## Exercise: the strain along [1-100] under uniaxial stress that gives GaN (wurtzite) a chosen density

Exercise: at which strain along [1-100] under uniaxial stress does the density of GaN (wurtzite) reach 6.07 g/cm³, within 0.01 g/cm³? Calculations with PBEsol in Quantum ESPRESSO answer this. Only the settings -2.4, -1.2, 0, +1.2 and +2.4 % can be used for runs.

Run 1, at −1.2 %, gives 6.15 g/cm³.

With the value too high and given that stretching a crystal usually lowers its density, the search moves to +1.2 %. Result: 6.07 g/cm³. This is within the tolerance, and the search stops here, after two runs.